This entry records a search among 16 crystals of three elements for one with an elastic constant C12 of 96 GPa, to within 5 GPa. Candidates are calculated one after another using PET-MAD-S 1.6 in UPET 0.3.1.

The candidates and their mean nearest-neighbour distance, as obtained in earlier calculations, are as follows.

\begin{tabular}{lrr}
\hline
candidate & structure & mean nearest-neighbour distance (Å) \\
\hline
Pd8PI & P-4 & 2.385 \\
CaPb2P2 & P-3m1 & 2.806 \\
VMoC2 & R3m & 1.974 \\
Zn2TeSe & P3m1 & 2.507 \\
AlMo6Sn & Pm-3 & 2.527 \\
Ru4SiGe3 & R3 & 2.416 \\
LaB2C2 & P4/mbm & 1.803 \\
Hg4TeS3 & P3m1 & 2.595 \\
VInC2 & R3m & 1.951 \\
PtSnO2 & R-3m & 2.072 \\
K2MgF4 & I4/mmm & 2.169 \\
LiSbS2 & R3m & 2.429 \\
Al4GaN5 & R-3m & 2.029 \\
Ti3W2Si3 & P6\_3/mcm & 2.540 \\
TaNb2N3 & R32 & 2.225 \\
CaAlAs & P3m1 & 2.695 \\
\hline
\end{tabular}

For crystals of three elements, previous results indicate that the elastic constant C12 is mostly lower when the mean nearest-neighbour distance is larger. This is used to order the candidates.

The search began with VInC2. Its elastic constant C12 came out as 125 GPa. As the value is too high, the search moved to a larger mean nearest-neighbour distance, choosing K2MgF4 (2.169 Å). The calculation gave 27 GPa. Drawing a straight line through the previous two results pointed to a mean nearest-neighbour distance of about 2.016 Å. Among those left, Al4GaN5 (2.029 Å) was closest. Its result was 112 GPa. A linear estimate from the last two results placed the target at a mean nearest-neighbour distance of about 2.055 Å. The nearest candidate left was PtSnO2 (2.072 Å), which gave 97 GPa. This identifies the crystal in question, and no further candidates were examined.